This search concerns Sr2NbFeO6 (P4/mmm) and its volume per atom. The target is 12.49 Å³, with a tolerance of 0.04 Å³. The setting to vary is the biaxial strain in the (110) plane, and the runs use PBEsol in Quantum ESPRESSO. We can run calculations at the following settings only: 0, +1.5, +3 and +4.5 %.

We begin with a run at 0 %. This gives 12.21 Å³. At this point the value is too low. The relevant fact is that stretching a crystal usually gives it more volume. This points to +3 % as the next setting. The run gives 12.71 Å³. A linear estimate from the last two runs puts the target near +1.7 %. The closest setting that can be used is +1.5 %. The run there gives 12.46 Å³. This value is close enough to 12.49 Å³. The search ends after three runs.